For MnCo4Ni3 (P-4m2), I determine with PBEsol calculations in VASP the strain along [001] under uniaxial stress at which the volume per atom comes to 10.578 Å³ within 0.004 Å³. For this question I was limited to -1, 0, +1 and +2 %.

A first calculation at 0 % results in 10.605 Å³.

At this point my result was too high. It is known that stretching a crystal usually gives it more volume, so the next setting I chose was −1 %, and it yielded 10.578 Å³.

This matches the target of 10.578 Å³ within the tolerance, so I stopped the search after two runs.